## Searching crystals of space group P-1 for a target mean nearest-neighbour distance

Among 14 crystals of space group P-1, we searched for one with a mean nearest-neighbour distance of 1.15 Å, within 0.04 Å, calculating the mean nearest-neighbour distance with PET-OMat-S+D3(BJ) in UPET for one candidate at a time.

The previously known mean atomic mass of the candidates is tabulated below.

```json
[
  {"candidate": "As2Se3S11", "mean atomic mass (u)": 46.21},
  {"candidate": "NbSeSBr2", "mean atomic mass (u)": 72.75},
  {"candidate": "ScAl2Ga2N5", "mean atomic mass (u)": 30.84},
  {"candidate": "Na4TeO5", "mean atomic mass (u)": 29.96},
  {"candidate": "Zr2HfTiO8", "mean atomic mass (u)": 44.73},
  {"candidate": "Zn2CuAs2O8", "mean atomic mass (u)": 36.32},
  {"candidate": "Na5H7Se4O18", "mean atomic mass (u)": 21.35},
  {"candidate": "MnS2", "mean atomic mass (u)": 39.69},
  {"candidate": "H10C15O2", "mean atomic mass (u)": 8.23},
  {"candidate": "NbSe2Br2", "mean atomic mass (u)": 82.13},
  {"candidate": "HgH4C3I2N", "mean atomic mass (u)": 46.22},
  {"candidate": "C8NCl4", "mean atomic mass (u)": 19.38},
  {"candidate": "ZrHf2PtS8", "mean atomic mass (u)": 74.98},
  {"candidate": "ZrHfS4", "mean atomic mass (u)": 66.33}
]
```

For crystals of space group P-1, earlier results indicated that the mean nearest-neighbour distance was mostly larger when the mean atomic mass was higher. The choice of candidates followed this trend.

We began with ScAl2Ga2N5, which gave 2.04 Å.

The value lay above the target, and the search moved to a lower mean atomic mass. The candidate H10C15O2, with a mean atomic mass of 8.23 u, gave 1.16 Å.

The result met the target of 1.15 Å within the tolerance, and this crystal was taken as the one sought.